In this part we want to find the share of Ni replaced by Pt at which the mean nearest-neighbour distance of FeNi3 (Cu3Au type) reaches 2.6307 Å, within 0.0100 Å. To answer this we ran calculations with PBEsol in Quantum ESPRESSO 7.5. Only the settings 0, 33.3, 66.7, 83.3 and 100 % were possible for the runs.

At 33.3 %, the result is 2.5638 Å. Since this is too low and we do not yet know which way the value changes, we also ran 0 %, which gives 2.4657 Å.

From a straight line through the last two runs we expect the target at about 56 %. The nearest setting is 66.7 %, giving 2.6311 Å. That lies within the tolerance of the target, so no more runs are needed.